The aim is to find the pressure that brings the density of Zr2HfSiO8 (I-4) to 6.664 g/cm³, to within 0.030 g/cm³. Each run is a calculation with PBE in VASP. Calculations are available only at 0, 5, 10, 15 and 20 GPa.

The search begins at 0 GPa, which gives 6.574 g/cm³. So far the value is too low. It is known that pressure raises the density, and this points to 5 GPa as the next setting. The calculation there gives 6.726 g/cm³. The search ends without a match. Between 0 GPa and 5 GPa, two adjacent settings, the result crosses the target of 6.664 g/cm³, although neither comes within the tolerance. Of the two, 5 GPa comes closest with 6.726 g/cm³. Interpolating linearly gives a setting of about 3.0 GPa.